**Density of TiNiSi4 (Amm2) as a function of pressure**

We want the pressure at which TiNiSi4 (Amm2) has a density of 4.713 g/cm³, to within 0.010 g/cm³. The runs below use MACE-MPA-0 in MACE 0.3.16. For this question, the choice is limited to 0, 2, 4 and 8 GPa, since those are the only settings at which runs are possible.

At 0 GPa, the result is 4.643 g/cm³.

The current value is too low, and pressure raises the density. This points to 2 GPa as the next setting. The run gives 4.716 g/cm³.

That meets the target: at 2 GPa the value is 4.716 g/cm³.

Exactly 4.713 g/cm³ corresponds, by interpolation between the runs, to about 1.92 GPa.